Lattice parameter c of TaZnB4 (Pmmm) as a function of share of B replaced by C

At what share of B replaced by C is the lattice parameter c of TaZnB4 (Pmmm) equal to 5.262 Å, within 0.009 Å? PBE calculations in the unnamed plane-wave code give the answer. Calculations can be done at 0, 3.12, 6.25 and 12.5 % and at no other setting.

The search starts at 0 %, with a result of 5.330 Å.

Starting at the extreme setting left a value that is too high. Every remaining setting lies on one side. The next run uses 3.12 % and gives 5.309 Å.

A linear estimate from the last two runs puts the target near 10.1 %. The closest setting, 12.5 %, gives 5.235 Å.

A straight line through the last two runs reaches the target at about 9.1 %. The nearest available setting is 6.25 %, which gives 5.278 Å.

Neither neighbour is within the tolerance: 6.25 % and 12.5 % bracket 5.262 Å but both miss. Closest: 6.25 %, at 5.278 Å. A straight line between the two gives roughly 8.6 %.

All runs described above are collected here in the order of execution.

| share replaced (%) | c (Å) |
|---|---|
| 0 | 5.330 |
| 3.12 | 5.309 |
| 12.5 | 5.235 |
| 6.25 | 5.278 |